Which of 12 films with (11-20) faces has an electron affinity of 1.53 eV, within 0.10 eV? We calculate the electron affinity one candidate at a time with PBE+D3 in CP2K 2026.2. All structures had previously been relaxed with PBE, a different method from the one used for the properties.

The candidates and their band gaps, known from earlier calculations, are listed below.

| candidate | crystal structure | film | band gap (eV) |
|---|---|---|---|
| Zn3CdS4(11-20) | – | 8 Å, S at the surface | 2.28 |
| Ga4SbAsP2(11-20) | R3m | 6.1 Å | 0.31 |
| ZnGeO3(11-20) | R3c | 5.1 Å | 1.38 |
| LaLuO3(11-20) | P3m1 | 3.8 Å | 2.90 |
| Zn6Cd2TeS7(11-20) | – | 8 Å, Te at the surface | 2.26 |
| ZnAlInO4(11-20) | R3m | 6.6 Å | 1.72 |
| Cd5Te4S(11-20) | R3m | 9.2 Å | 1.41 |
| GaInAs2(11-20) | R3m | 4.2 Å | 1.53 |
| Ga2In2AsP3(11-20) | R3m | 4.1 Å | 1.87 |
| La2SO2(11-20) | P-3m1 | 10.2 Å | 2.41 |
| RbLaO2(11-20) | R-3m | 7.5 Å | 2.06 |
| CaZn2As2(11-20) | P-3m1 | 6.3 Å | 0.60 |

For films with (11-20) faces, earlier results indicate that the electron affinity is mostly smaller where the band gap is larger, and the search made use of this.

The first candidate is GaInAs2(11-20), whose electron affinity comes out as 3.69 eV. Since the result lies above the target, we turn to a crystal with a larger band gap, namely LaLuO3(11-20) (2.90 eV), which yields 1.54 eV. Its value matches the target of 1.53 eV within the tolerance, so this crystal is the one the search was looking for.